I want the mean nearest-neighbour distance of AlGaSbP (Pmm2) to come to 2.434 Å, within 0.002 Å, and I search for the biaxial strain in the (010) plane that achieves this with LDA calculations in GPAW 26.7.0. Keep in mind that the calculations cover just -2, -1, 0, +1 and +2 %. Values in between were not computed.

The first calculation is at -1 %. It gives 2.437 Å. With the value too high, I look at what we know: stretching a crystal usually moves its atoms apart. This points me to -2 %, and that run gives 2.428 Å. The search ends without a match. The target of 2.434 Å lies between the results for -2 % and -1 %, which are neighbours, yet both miss the tolerance. I report -1 % as the closest, with 2.437 Å. Interpolating linearly between the two gives about -1.3 %.